The question addressed is which share of Zn replaced by Be brings the band gap of Mg3Zn3Cd2S8 (Cmm2) to 3.32 eV, within 0.05 eV. Answers are obtained from r2SCAN calculations carried out in VASP. Calculations are available only at the following settings: 0, 33.3, 66.7 and 100 %.

Starting at 0 %, one obtains 2.75 eV. The first run used the extreme setting, and the value it gave is too low. Only settings on one side of the range remain, so 33.3 % is tried next. It gives 2.96 eV. A linear estimate from the two latest runs gives approximately 90 %. The nearest available setting is 100 %, where the result is 3.45 eV. According to a linear estimate based on the last two runs, the target should be met at about 82 %. At 66.7 %, the nearest setting that can be used, the result is 3.20 eV. Although 3.32 eV lies between the results for 66.7 % and 100 %, which are adjacent among the available settings, neither result falls within the tolerance. Of the two, 66.7 % comes closest, with 3.20 eV. Interpolating linearly gives an estimate of about 83 %.